At which biaxial strain in the (110) plane does the volume per atom of Zn2SeS (P-4m2) come to 21.79 Å³, within 0.02 Å³? We answer this with Stillinger-Weber calculations in LAMMPS. Only the following settings can be computed: 0, +0.8, +1.6 and +2.4 %.

The search begins at 0 %. This gives 21.48 Å³. The value so far is too low. We know that stretching a crystal usually gives it more volume. The next setting is therefore +1.6 %. It gives 21.79 Å³. That lies within the tolerance. The search took two runs.